## Finding the share of Si replaced by Pb that gives Si3Ge3SnC (Amm2) a chosen lattice parameter a

At which share of Si replaced by Pb does the lattice parameter a of Si3Ge3SnC (Amm2) reach 3.9044 Å, to within 0.0200 Å? Calculations with PBEsol in the unnamed code answer the question. The available runs cover 0, 33.3, 66.7 and 100 % and nothing in between.

The first run, at 100 %, gives 4.1785 Å.
The search began at one boundary of the settings, where the value proved too high. Moving to the only side left, it tries 66.7 % and finds 3.9970 Å.
Since the last step helped but fell short, the next run is at 0 %, further in the same direction. It returns 3.8332 Å.
Drawing a straight line through the last two points puts the target near 29 %. The closest setting we can use is 33.3 %, and it yields 3.8980 Å.
This result falls inside the tolerance, and the search stops here.